Matching a wanted Debye temperature among crystals of space group Im-3m that contain chlorine

The search covers 8 crystals of space group Im-3m that contain chlorine, looking for one with a Debye temperature of 145.04 K, within 2.00 K. Each candidate is calculated separately with PBEsol in VASP.

Earlier calculations give the mean nearest-neighbour distance of each candidate, as listed below.

```
candidate  mean nearest-neighbour distance (Å)
Rb4Br3Cl                                 3.493
Cs3RbCl4                                 3.493
K4BrCl3                                  3.286
Cs4BrCl3                                 3.568
CsRb3Cl4                                 3.415
K4Br3Cl                                  3.371
Cs4Br3Cl                                 3.644
Cs4ICl3                                  3.652
```

Within crystals of space group Im-3m that contain chlorine, earlier results link a larger mean nearest-neighbour distance to a lower Debye temperature in most cases. That link steers the choice. The first candidate is K4Br3Cl, with a Debye temperature of 195.59 K. The value is above the target, so the next choice is Cs4Br3Cl, with a larger mean nearest-neighbour distance of 3.644 Å, and it gives 146.00 K. The value lies within the tolerance, which makes this crystal the answer to the search.